Selecting from crystals that contain copper by minimum optical phonon frequency

We search among 12 crystals that contain copper for one with a minimum optical phonon frequency of 145.36 cm⁻¹ within 5.00 cm⁻¹, computing one candidate at a time with PET-OMat-S in UPET.

For each candidate, the bulk modulus is known from earlier calculations. The table lists these values.

```
candidate      structure  bulk modulus (GPa)
CuHgTeS              R3m                  50
CuAgSn      half-Heusler                  78
In4CuAu             I422                  61
CoNi4Cu5           P-6m2                 176
Co4Ni3Cu           P-4m2                 180
TiCu3              Fm-3m                 138
TiNb2CoCu6          P4mm                 151
CoCuAgSn            Pmmm                 116
Cd3CoCu3Ag          P4mm                  92
TiCoCu2             P4mm                 148
CoCuSb4             Fdd2                  80
MnGa2Cu           P4/mmm                 111
```

Among crystals that contain copper, a higher bulk modulus mostly goes with a higher minimum optical phonon frequency, according to earlier results. We use this to pick the next candidate.

Candidate one is TiCoCu2, which yields 151.89 cm⁻¹. Too high. Next comes TiCu3, with a lower bulk modulus of 138 GPa. We obtain 149.72 cm⁻¹. The value meets the target of 145.36 cm⁻¹ within the tolerance, so this crystal is the one we want.